For NaLiB2C2 (P-6m2), we search for the strain along [0001] under uniaxial stress at which the band gap equals 1.302 eV within 0.020 eV. All runs use MS2 in VASP 6.6.1. All structures were relaxed with r2SCAN before these calculations. Only 0, +1, +2 and +3 % are available as settings for the runs.

A first run at +2 % returns 1.024 eV. That is too low, and one run does not show which way to go, so we try +1 %. It gives 1.183 eV. The linear estimate from the last two runs points to about +0.3 %. We run at 0 %, the closest available setting, and obtain 1.291 eV. The result meets the target 1.302 eV within the tolerance, and we stop here after three runs.

All runs from the steps above appear below, in the order of calculation.

```
strain (%)  band gap (eV)
2                   1.024
1                   1.183
0                   1.291
```